## Finding the strain along [100] under uniaxial stress that gives W3MoTe4Se4 (Cm) a chosen volume per atom

We want to find the strain along [100] under uniaxial stress at which W3MoTe4Se4 (Cm) has a volume per atom of 23.09 Å³, give or take 0.03 Å³. The runs use rev-vdW-DF2 in VASP. We can run the calculation at -1, 0, +1 and +2 %, and at no other setting.

At 0 %, the first calculation gives 23.28 Å³. The result so far is too high, and stretching a crystal usually gives it more volume. On that basis the search continues with -1 %, which returns 23.09 Å³. Since this is within the tolerance, we stop here.